Finding the biaxial strain in the (110) plane at which IrRuO4 (P-42_1m) reaches a set mean nearest-neighbour distance

This search looks for the biaxial strain in the (110) plane at which the mean nearest-neighbour distance of IrRuO4 (P-42_1m) equals 1.9916 Å within 0.0030 Å. Each run is a MACE-MPA-0 calculation in MACE 0.3.16. The workflow only runs at a fixed set of settings, so I can choose among -3, -1.5, 0, +1.5 and +3 % and no other values.

The first run, at 0 %, gives 1.9773 Å.

At this point the result was too low. It is known that stretching a crystal usually moves its atoms apart, so the next run used +1.5 % and gave 1.9901 Å. The value is within the tolerance, which completes the search in two runs.